We screened 13 crystals of space group Fm-3m for an electronic permittivity of 2.9, within 0.1, by calculating one candidate at a time with PBEsol in Quantum ESPRESSO. Prior calculations supplied the minimum direct gap for the candidates, which is tabulated as follows.

| candidate | minimum direct gap (eV) |
|---|---|
| Cs2LiBiBr6 | 3.2 |
| Ca6TiO8 | 3.5 |
| Rb2PtH6 | 3.9 |
| Ba2HfTiO6 | 2.5 |
| Cs2NaYBr6 | 4.2 |
| BaTi2PbO6 | 1.9 |
| Rb2LaAgCl6 | 3.6 |
| Ba2ZrSnO6 | 4.2 |
| K2PtH6 | 4.0 |
| Cs3AlF6 | 6.5 |
| KSbF6 | 5.3 |
| Na2TiCl6 | 1.9 |
| K2SiF6 | 7.5 |

Among crystals of space group Fm-3m, a larger minimum direct gap had mostly gone with a lower electronic permittivity in earlier results, and this was used to select the next candidate.

We began with Na2TiCl6, which gave 3.8. To lower the result, we selected Ba2HfTiO6, whose minimum direct gap of 2.5 eV was larger, and obtained 5.5. Against the expected tendency, Ba2HfTiO6 gave a value further from the target. The minimum direct gap was therefore not the only factor, and the search went on. As the result was too high, KSbF6 followed, with a larger minimum direct gap of 5.3 eV. It gave 1.7. The value lay below the target, and the search moved to a smaller minimum direct gap. The candidate K2PtH6, with a minimum direct gap of 4.0 eV, gave 2.9. The search among crystals ended here, as this candidate matched the target within the tolerance.